### Search among crystals that contain nitrogen for a given minimum direct gap

Which of 12 crystals that contain nitrogen has a minimum direct gap of 2.9 eV, within 0.1 eV? The minimum direct gap is calculated with PBE in SIESTA 5.4.2, one candidate at a time. All structures come from an earlier relaxation with PBEsol.

The mean atomic mass of the candidates, known in advance, is listed below.

\begin{tabular}{lrr}
\hline
candidate & structure & mean atomic mass (u) \\
\hline
YGaIn2N4 & I-4 & 55.54 \\
Y2AlInN4 & R3m & 46.96 \\
HfSi5N8 & I-4 & 30.78 \\
Sc2InN3 & P2\_1/m & 41.13 \\
Sr2TaGaN4 & P4mm & 60.24 \\
YAl7N8 & Cmmm & 24.36 \\
Sc4InN5 & R-3m & 36.47 \\
Al2GaN3 & Cm & 27.62 \\
GaIn2N3 & Cmc2\_1 & 56.90 \\
Y3InN4 & I4/mmm & 54.70 \\
AlGa2In3N6 & P3m1 & 49.58 \\
HfSi4GeN8 & Pm & 33.97 \\
\hline
\end{tabular}

The search is guided by a trend seen in earlier results for crystals that contain nitrogen: where the mean atomic mass is higher, the minimum direct gap is mostly smaller. The first candidate is AlGa2In3N6, with a minimum direct gap of 0.3 eV. This is too low, so the next candidate has a lower mean atomic mass: YAl7N8, at 24.36 u. It gives 3.2 eV. A linear estimate from the last two results points to a mean atomic mass of about 26.97 u. The closest remaining candidate is Al2GaN3, at 27.62 u, which gives 3.4 eV. For Al2GaN3, the result moved the wrong way. The mean atomic mass is therefore not the only guide. To lower the result, a crystal with a higher mean atomic mass is taken: HfSi4GeN8 (33.97 u). Its result is 2.9 eV. This crystal meets the target of 2.9 eV within the tolerance and is the one that was looked for.